Of 12 crystals that contain indium, we looked for one with a band gap of 0.643 eV to within 0.040 eV, calculating the band gap with WC in GPAW for one candidate at a time. Structural relaxation had been done separately, with PBE.

Below is the mean atomic mass of each candidate, which was known before the search.

```
candidate	structure	mean atomic mass (u)
Ga2InN3	R3	49.4
AlInBi2	R3m	139.9
AlIn5P6	Pm	65.6
InS	Pnnm	73.4
Al5Ga4In3As12	P1	69.1
InAgSeS	I2_12_12_1	83.4
Sc3AlInN5	C2/c	34.7
AlIn3P4	P-43m	61.9
AlGa4InSb6	Cm	95.9
Al2InAs2P	Imm2	58.3
Al5GaIn6As2P10	P1	56.4
Sc4AlInN6	Pmmm	33.8
```

The choice was guided by earlier results for crystals that contain indium: a higher mean atomic mass mostly went with a smaller band gap.

The band gap of Al5Ga4In3As12, the first candidate, was 0.486 eV.

Too low: the next choice was Al2InAs2P, whose mean atomic mass was lower at 58.3 u. The result was 1.019 eV.

The linear estimate pointed to a mean atomic mass of about 65.9 u. Among the remaining candidates, AlIn5P6 was nearest with 65.6 u, and it gave 0.643 eV.

That matched the target of 0.643 eV, so the search stopped after three runs.